The aim of this series of runs is to find the biaxial strain in the (001) plane at which the density of Cu2GePbS4 (I-4) reaches 5.04 g/cm³, within 0.01 g/cm³. Each run is an r2SCAN calculation in the unnamed code. The settings available for runs are -2.4, -1.2, 0, +1.2 and +2.4 %, and each run uses exactly one of them.

The search begins at 0 %, where the result is 5.11 g/cm³. The value so far was too high, and since stretching a crystal usually lowers its density, the search moved to +1.2 %, which gave 5.07 g/cm³. From a straight line through the previous two points, the target should lie at about +2.1 %. The run at +2.4 %, the closest setting available, returns 5.04 g/cm³. This meets the target of 5.04 g/cm³ within the tolerance, and the search stopped after three runs in total.